**Finding a wanted electron affinity within single layers**

The target was an electron affinity of 5.4 eV, within 0.1 eV, among 11 single layers. Calculations used HSEsol in VASP 6.6.1, one candidate at a time. All structures were taken from prior relaxations with PBEsol. Earlier calculations had already given the band gap for every candidate. These values are shown in the table.

| candidate | band gap (eV) |
|---|---|
| W2MoTe6 | 1.66 |
| MgCl2 | 7.44 |
| HfS2 | 1.93 |
| TaRhS4 | 0.99 |
| In2S3 | 2.65 |
| BAs | 1.16 |
| ZrHfTiSnS8 | 1.45 |
| Bi2TeSe2 | 1.60 |
| WMoSe4 | 2.05 |
| W3MoSe8 | 2.09 |
| MgAl2H8 | 5.77 |

Earlier data on single layers linked a larger band gap with a smaller electron affinity in most cases. This relation, limited to single layers, directed the search.

The first candidate was WMoSe4, with a calculated electron affinity of 3.6 eV.

Since the value fell short of the target, TaRhS4 was chosen for its smaller band gap of 0.99 eV. Its result was 5.4 eV.

It matched 5.4 eV within the tolerance, which identified it as the crystal looked for. The search took two runs.